The question addressed here is which thickness of a film with (001) faces gives Fe (bcc) a net spin moment per atom of 2.53 μB, to within 0.01 μB. Runs are carried out with PBEsol in GPAW. It should be borne in mind that the workflow permits runs at 5.6, 7, 8.4 and 9.8 Å alone.

The search begins at 9.8 Å, where the value is 2.43 μB.

Next is 8.4 Å, which gives 2.54 μB. It was chosen because the first run, at an extreme of the range, gave a value below the target, so only one side of the range was left to search.

This is within tolerance of the target, so the search ends here.